# Search among films that contain gallium for a target work function

The task is to find which of 13 films that contain gallium has a work function of 4.07 eV, within 0.03 eV. The work function is calculated for one candidate at a time, with PBEsol in GPAW 26.7.0.

Previous calculations provide the mean nearest-neighbour distance of all candidates. The table below lists them.

<table>
<tr><th>candidate</th><th>crystal structure</th><th>film</th><th>mean nearest-neighbour distance (Å)</th></tr>
<tr><td>ZnAl2Ga2Pt(010)</td><td>R3m</td><td>4.2 Å</td><td>2.51</td></tr>
<tr><td>Ga2Fe3Ru3(110)</td><td>–</td><td>8 Å, Ru at the surface</td><td>2.49</td></tr>
<tr><td>Nb2GaRh(110)</td><td>Pmmm</td><td>6.9 Å</td><td>2.68</td></tr>
<tr><td>GaPd2(001)</td><td>Pnma</td><td>15.6 Å</td><td>2.53</td></tr>
<tr><td>GaRu2Bi(001)</td><td>P2_1</td><td>5.1 Å</td><td>2.54</td></tr>
<tr><td>Ga2SbAs(11-20)</td><td>R3m</td><td>6.3 Å</td><td>2.51</td></tr>
<tr><td>Al2GaAs3(001)</td><td>Immm</td><td>22.4 Å</td><td>2.59</td></tr>
<tr><td>AlGa2InCo4(110)</td><td>–</td><td>8 Å, In at the surface</td><td>2.43</td></tr>
<tr><td>Ga3SbAs2(100)</td><td>I-4m2</td><td>6.2 Å</td><td>2.50</td></tr>
<tr><td>AlGaCu(110)</td><td>half-Heusler</td><td>10.1 Å</td><td>2.48</td></tr>
<tr><td>V4GaS8(001)</td><td>F-43m</td><td>14.4 Å</td><td>2.28</td></tr>
<tr><td>LaGa3Cu(100)</td><td>I4mm</td><td>4.2 Å</td><td>2.61</td></tr>
<tr><td>Zr3Ga2(100)</td><td>P4/mbm</td><td>10.9 Å</td><td>2.71</td></tr>
</table>

Among films that contain gallium, a larger mean nearest-neighbour distance mostly goes with a smaller work function. The search uses this to pick candidates.

The first run is for GaPd2(001). It gives 4.61 eV. The target is lower than this. A larger mean nearest-neighbour distance is needed. Zr3Ga2(100), with 2.71 Å, yields 3.75 eV. A straight line through the last two results puts the target at a mean nearest-neighbour distance of about 2.64 Å. Among the remaining candidates, LaGa3Cu(100) comes nearest, at 2.61 Å. It gives 4.08 eV. This value is close enough to the target. No further crystal is checked.